## Finding the biaxial strain in the (0001) plane that gives MgZn2O3 (P3m1) a specified mean nearest-neighbour distance

The task is to find the biaxial strain in the (0001) plane at which the mean nearest-neighbour distance of MgZn2O3 (P3m1) reaches 1.985 Å, within 0.001 Å. This is answered by calculations with CHGNet 0.3.0 in the chgnet package. A run may be performed at each of the settings -3, -2, -1 and 0 %, but at no other setting.

Starting at -3 %, the calculation gives 1.978 Å.

It is known that stretching a crystal usually moves its atoms apart. As the value so far is too low, the next setting lies on the side this indicates, and the run at -1 % gives 1.992 Å.

Drawing a straight line through the last two points puts the target near -2.0 %. The next run is therefore made at -2 %, the nearest available setting, and gives 1.985 Å.

This is within the tolerance, and the search ends here.